The question addressed was which of 11 crystals of space group R3 attains a density of states near the Fermi level of 0.095 states/eV per atom, within 0.010 states/eV per atom. The density of states near the Fermi level was calculated successively for single candidates, using optB88-vdW with VASP. Prior to these calculations, the structures were relaxed with PBEsol. For all candidates, the mean atomic mass was known beforehand. The values are given below.

| candidate | mean atomic mass (u) |
|---|---|
| MnCo3Ge3Pb | 82.10 |
| Co3RuSi4 | 48.78 |
| GaCo4Ge3 | 65.42 |
| Si7Ge | 33.65 |
| AlCo4Ge3 | 60.08 |
| Co3NiSi4 | 43.48 |
| MnCo3Sn3Pb | 99.38 |
| Co3PtSi4 | 60.53 |
| ZnCo4Ge3 | 64.88 |
| InCo4Ge3 | 71.06 |
| MnCo3Si3Pb | 65.40 |

Earlier results for crystals of space group R3 show that those with a higher mean atomic mass mostly have a higher density of states near the Fermi level. This is used to guide the choice of candidates.

1. The search was started with ZnCo4Ge3. Its density of states near the Fermi level was found to be 0.610 states/eV per atom.
2. The value exceeds the target. Accordingly, Co3NiSi4, whose mean atomic mass is lower at 43.48 u, was calculated next and yielded 0.384 states/eV per atom.
3. Since the last result was too high, a candidate with a lower mean atomic mass was taken. For Si7Ge (33.65 u), 0.094 states/eV per atom was obtained.

This crystal meets the tolerance and is recorded as the result of the search, which required three runs.